Among 14 crystals that contain cadmium, the one with a band gap of 0.67 eV is to be found, to within 0.08 eV. The candidates are calculated one at a time in SIESTA 5.4.2 with vdW-DF-cx.

Before the search is started, the known values of mean nearest-neighbour distance for the candidates are listed, taken from earlier calculations.

<table>
<tr><th>candidate</th><th>mean nearest-neighbour distance (Å)</th></tr>
<tr><td>CdSnS2 (P4mm)</td><td>2.669</td></tr>
<tr><td>TiCdCl2O2 (Pmm2)</td><td>2.161</td></tr>
<tr><td>Zn3Cd3Te2Se2S2 (Pc)</td><td>2.478</td></tr>
<tr><td>ZnCdP4 (F222)</td><td>2.333</td></tr>
<tr><td>BaSr2CdFe2O6 (Cm)</td><td>2.107</td></tr>
<tr><td>MgCdGe2P4 (I-4)</td><td>2.416</td></tr>
<tr><td>Zr10AlCd6Sn (P-31m)</td><td>2.895</td></tr>
<tr><td>Mg3Zn2Cd3S8 (C2/m)</td><td>2.603</td></tr>
<tr><td>CaCd3F8 (Pm-3m)</td><td>2.336</td></tr>
<tr><td>Cd6Se5S (P3m1)</td><td>2.632</td></tr>
<tr><td>Cd4TeSe3 (P-43m)</td><td>2.665</td></tr>
<tr><td>CdZnS2 (P3m1)</td><td>2.399</td></tr>
<tr><td>Mg3Cd2O5 (I4/mmm)</td><td>2.182</td></tr>
<tr><td>MgCdGeSnO6 (R3)</td><td>1.999</td></tr>
</table>

The choice of candidates can be guided by earlier results for crystals that contain cadmium. In those, the band gap was mostly smaller when the mean nearest-neighbour distance was larger.

First, Cd4TeSe3 is calculated, and a value of 0.57 eV is found.

A smaller mean nearest-neighbour distance should bring the value up, so Cd6Se5S is chosen, with 2.632 Å. Its result is 0.68 eV.

Since the result is close enough to the target, 0.67 eV, this crystal is taken as the answer.